### Searching crystals of four elements for a chosen maximum atomic spin moment

The target is a maximum atomic spin moment of 1.39 μB, within 0.10 μB. The candidates are 12 crystals of four elements. One candidate at a time is calculated with r2SCAN in Quantum ESPRESSO 7.5. Before these calculations, all structures were relaxed with PBEsol. Earlier calculations provide the density of states near the Fermi level for all candidates. The table gives them.

| candidate | structure | DOS within 0.2 eV of the Fermi level (states/eV per atom) |
|---|---|---|
| TaNbCrN3 | P3m1 | 0.373 |
| Ba2CaOsO6 | Fm-3m | 0.434 |
| MnFeCoNi | P4mm | 0.717 |
| CsTiICl2 | P4/mmm | 0.277 |
| MnCoPdPt | Pmmm | 0.643 |
| NbCoNiRu | Pmmm | 0.559 |
| MnFeNiPt | P4mm | 0.580 |
| Ba2TaVO6 | P4/mmm | 0.239 |
| LaMnPO | P4/nmm | 0.380 |
| FeCoNiPt | Pmmm | 0.573 |
| MnFe5Co2Ni2 | P4/mmm | 0.791 |
| FeWMoB2 | Cmmm | 0.422 |

For crystals of four elements, the density of states near the Fermi level and the maximum atomic spin moment tend to rise together. A higher density of states near the Fermi level usually means a larger maximum atomic spin moment. The search uses this pattern.

First, LaMnPO is calculated. It gives 3.01 μB. This is above the target. The next candidate should have a lower density of states near the Fermi level. The choice is Ba2TaVO6 (0.239 states/eV per atom), which gives 1.43 μB. This crystal is the one that was looked for.